The biaxial strain in the (001) plane at which Na2SO4 (Fddd) has the wanted density

The question is which biaxial strain in the (001) plane gives Na2SO4 (Fddd) a density of 2.522 g/cm³, to within 0.009 g/cm³. I answered it with PET-OMAD-S calculations in UPET. Runs are only available at 0, +1.5, +3 and +4.5 %.

I started at 0 % and got 2.640 g/cm³. Stretching a crystal usually lowers its density. With the current value too high, that points to +1.5 %, and the run there gives 2.577 g/cm³. A linear estimate from the last two runs points to about +2.8 %, so I ran the nearest setting, +3 %: 2.517 g/cm³. This is within the tolerance, and the search is done.